### Selection from crystals that contain tungsten by density of states near the Fermi level

Target: a density of states near the Fermi level of 0.71 states/eV per atom within 0.02 states/eV per atom, among 11 crystals that contain tungsten. Each candidate was calculated individually with LDA using FLEUR. Prior to these calculations, the crystal structures were relaxed with r2SCAN.

The mean atomic mass of each candidate, known beforehand, is listed below.

```
candidate,structure,mean atomic mass (u)
PtIrWMo,Pmm2,166.77
NbWCN,Pm,75.69
TiNbWC2,R3m,69.73
TaW3,Cu3Au type,183.12
TiNbW2Si4,Pmm2,77.60
Sr2CuWO6,I4/m,51.86
RhW,Pmma,143.38
PtW3,Pm-3n,186.65
ZrHfW2C4,C2/m,85.68
WP2,Cmc2_1,81.93
Ti3WSi4,Pm,54.97
```

Within crystals that contain tungsten, earlier results link a higher mean atomic mass to a higher density of states near the Fermi level in most cases. The candidates were chosen on this basis.

1. The search starts with TaW3, which gives 1.37 states/eV per atom.
2. Since the value exceeds the target, WP2 was taken next because of its lower mean atomic mass of 81.93 u. The result is 0.18 states/eV per atom.
3. Since the value falls short of the target, RhW was taken next because of its higher mean atomic mass of 143.38 u. The result is 0.72 states/eV per atom.

RhW yields 0.72 states/eV per atom and thus reaches the target of 0.71 states/eV per atom after three runs.